Tuning the lattice parameter c of Cu3SbS4 (I-42m) by share of S replaced by N

Task: find the share of S replaced by N at which the lattice parameter c of Cu3SbS4 (I-42m) reaches 10.702 Å, within 0.020 Å. Calculations with HSE06 in the unnamed code answer this. At 0, 6.25, 12.5 and 25 % a run is possible, and at no other setting.

The first run, at 0 %, gives 10.795 Å. Already at an end of the range, the first run gave a value that is too high. That leaves settings on one side only. Next is 12.5 %, which gives 10.582 Å. A straight line through the last two runs reaches the target near 5.5 %. The nearest available setting is 6.25 %, which gives 10.708 Å. This lies within the tolerance. Done in three runs.